Which of 12 sheets that contain selenium has an electron affinity of 4.70 eV, within 0.06 eV? We calculate the electron affinity for one candidate at a time. Each run uses PBE+D3 in PySCF. Before these calculations, all structures were relaxed with PBE+D3(BJ). The band gap of each candidate was calculated earlier. The next table gives these values.

| candidate | form | band gap (eV) |
|---|---|---|
| BiSbTeSe2 | parallel, Se over Te | 0.6 |
| Ga2TeSe | 2 layers | 1.0 |
| InSe | turned 180°, Se over a hollow | 1.0 |
| Sb4Se3S3 | 2 layers | 0.9 |
| GaInSeS | single layer | 1.4 |
| Bi2Se3 | 2 layers | 0.5 |
| GaSe | single layer | 2.0 |
| GeSn2Se6 | 2 layers | 0.3 |
| SnSe2 | 5 layers | 0.5 |
| Sb2Te2Se | single layer | 0.7 |
| Sb4Te3Se3 | single layer | 0.6 |
| HgSnSe2 | 4 layers | 0.6 |

The choice is guided by earlier results for sheets that contain selenium. In those, the band gap and the electron affinity mostly move in opposite directions. A larger band gap therefore points to a smaller electron affinity.

The first calculation is for Ga2TeSe. It gives 3.90 eV. The last result is too low. We therefore try GeSn2Se6, whose band gap of 0.3 eV is smaller. This gives 5.52 eV. A linear estimate from the last two results points to a band gap near 0.7 eV. The closest remaining candidate is Sb2Te2Se (0.7 eV). The result is 4.23 eV. This is too low. So we pick a crystal with a smaller band gap: Bi2Se3, with 0.5 eV. It gives 5.18 eV. Too high. We move to a larger band gap and choose BiSbTeSe2 (0.6 eV). The result is 4.72 eV. The tolerance is met. We have found the crystal we were looking for.